Here the task is to find which pressure gives CaMg2HgO4 (R3m) a lattice parameter c of 31.5565 Å, within 0.0500 Å, and PBE+D3(BJ) calculations in VASP do the work. What we have to work with is a fixed set of settings, namely 0, 5, 10, 15 and 20 GPa.

First we try 0 GPa. That gives 31.8661 Å. What we have so far is too high. Physics helps here: pressure usually shortens the lattice parameters. Following that, the next setting is 5 GPa, and it gives 31.5529 Å. That result is within the tolerance, and the search ends.